The in-plane stress of Nb2VRuO8 (Immm) depends on the biaxial strain in the (001) plane. We look for the biaxial strain in the (001) plane at which it equals 8.748 GPa, within 1.000 GPa. All runs use MACE-MPA-0 in MACE. Only the settings -2, -1, +1 and +2 % are available for the calculations.

Start with a run at -2 %. This gives -10.451 GPa. Physics helps here: more stretching needs more tensile stress. The current value is too low. So we move to +1 %. Its result is 4.572 GPa.

The linear estimate is +1.8 %. Of the available settings, +2 % is nearest. It yields 8.819 GPa. This is within the tolerance. The search ends here.